## Ta (bcc): adjusting pressure to reach a required change in volume per atom

At which pressure does the change in volume per atom of Ta (bcc) reach −1.86 %, within 0.20 %? This is answered by calculations with r2SCAN in GPAW 26.7.0. For this question, the available settings are 4, 8, 12 and 16 GPa only.

The first run, at 8 GPa, gives −3.70 %.

The result falls short of the target, but from one run alone the direction of change is unknown. A second run at 16 GPa gives −6.89 %.

From a linear estimate based on the last two runs, the target should be reached at roughly 3.4 GPa. The nearest available setting is 4 GPa, so the next run is made there. It gives −1.93 %.

Since this value is within the tolerance, no further run is needed. In total, the search took three runs.